## Adjusting biaxial strain in the (0001) plane to reach a target volume per atom for GeSiC2 (P3m1)

At which biaxial strain in the (0001) plane does the volume per atom of GeSiC2 (P3m1) come to 10.92 Å³ within 0.03 Å³? This was determined from a series of PBEsol calculations performed with Quantum ESPRESSO 7.5. Runs are available at -1, 0, +1 and +2 % and at no other settings.

Starting at 0 %, we obtain 11.09 Å³. Given that stretching a crystal usually gives it more volume, and that the value found so far is too high, the search continues at -1 %. The result there is 10.90 Å³.

This meets the target within the tolerance, and the search is therefore complete. Interpolation between the calculated points suggests that exactly 10.92 Å³ corresponds to approximately -0.89 %.